For GaIn3P4 (Amm2), the share of P replaced by Se is varied until the lattice parameter a reaches 4.0790 Å within 0.0060 Å. Each run is a PBEsol calculation in the unnamed plane-wave code. At present, the runs are limited to 0, 6.25, 12.5 and 25 %.

A first calculation at 25 % yields 4.2015 Å. A first run at the edge of the range gave a value that was too high. Because settings remain on one side only, 12.5 % is tried next. It gives 4.1672 Å.

That step moved in the right direction without reaching the target. A run at 6.25 %, further on, gives 4.1133 Å. By a linear estimate from the last two runs, the target lies at about 2.3 %. Running at 0 %, the nearest available setting, gives 4.0764 Å. That result is close enough to 4.0790 Å, and the search stops after four runs.